Screening crystals of three elements for a target volume per atom

Among 14 crystals of three elements, the search looks for one with a volume per atom of 21.4 Å³, within 0.4 Å³. Each candidate is calculated separately with PBE+U in VASP. Each candidate's mean atomic mass is available in advance and appears in the table below.

\begin{tabular}{lr}
\hline
candidate & mean atomic mass (u) \\
\hline
Cr3Ni2O8 (Cmc2\_1) & 30.9 \\
Li5VF8 (Cmmm) & 17.0 \\
GdHf2Al2 (P4\_2/mnm) & 113.6 \\
Ni4SnO8 (R-3m) & 37.0 \\
Gd2Ni5B4 (C2/m) & 59.2 \\
MnAg8O6 (R-3) & 67.6 \\
Gd4Rh4Si3 (C2/c) & 102.3 \\
V2Tl4O7 (P-3m1) & 79.3 \\
Nd2EuZn11 (Immm) & 82.8 \\
MnPd2O4 (I4\_1/amd) & 47.4 \\
V2PbF8 (I4/mmm) & 41.9 \\
Gd6Cd4Ni13 (Im-3m) & 93.7 \\
MgCo2F8 (I422) & 26.7 \\
Eu2Ag3Si5 (Ibam) & 76.8 \\
\hline
\end{tabular}

The choice of candidate follows a trend from earlier results for crystals of three elements: where the mean atomic mass is higher, the volume per atom is mostly larger as well.

The search starts with Nd2EuZn11, which gives 19.3 Å³. With the value too low, Gd4Rh4Si3 follows, with a higher mean atomic mass of 102.3 u. It yields 19.4 Å³. The result lies below the target. Next is GdHf2Al2, whose mean atomic mass of 113.6 u is higher, and the calculation gives 21.6 Å³. That is within the tolerance, which ends the search with this crystal.